This search concerns AlCuO2 (P6_3/mmc): which biaxial strain in the (10-10) plane brings its band gap to 2.367 eV, within 0.020 eV? Each run is a calculation with r2SCAN in the unnamed plane-wave code. Only the settings -0.8, 0, +0.8 and +1.6 % are available for runs.

The initial run at 0 % gives a value of 2.262 eV. The result falls short of the target. To find which way to go, a further run is made at +0.8 %, which gives 2.157 eV. From a straight line through the last two points, about −0.80 % is expected to meet the target. The nearest setting is −0.8 %, and it gives 2.357 eV. The target is 2.367 eV, and this result falls within the tolerance. The search ends after three runs.